Which of 9 crystals that contain oxygen has a density of 5.97 g/cm³, within 0.10 g/cm³? The density is calculated for one candidate at a time with rigid-ion Morse in LAMMPS 22 Jul 2025.

Each candidate's mean atomic mass, known beforehand, is given in the table below.

```
candidate,structure,mean atomic mass (u)
Ca3ZnO4,P-6m2,31
SiO2,Cmce,20
Li2TiCoO4,P1,23
BaSrTiSnO6,F-43m,49
BaAl2SnO6,R32,41
Si3GeSn4O16,Pmm2,37
Zr2TiSiO8,I-4m2,32
GeO2,Pbca,35
Ba3Al2SnO8,Cm,51
```

For crystals that contain oxygen, earlier calculations indicate that the density is mostly higher where the mean atomic mass is higher. The selection of candidates follows this trend.

The first candidate is Zr2TiSiO8, with a density of 4.59 g/cm³.

With the result below the target, BaAl2SnO6 follows, having a mean atomic mass of 41 u, which is higher. Its result is 6.10 g/cm³.

A linear estimate from the last two results places the target near a mean atomic mass of 40 u. The closest remaining candidate is Si3GeSn4O16, at 37 u, which yields 5.95 g/cm³.

As the value meets the target of 5.97 g/cm³ within the tolerance, the search ends with this crystal.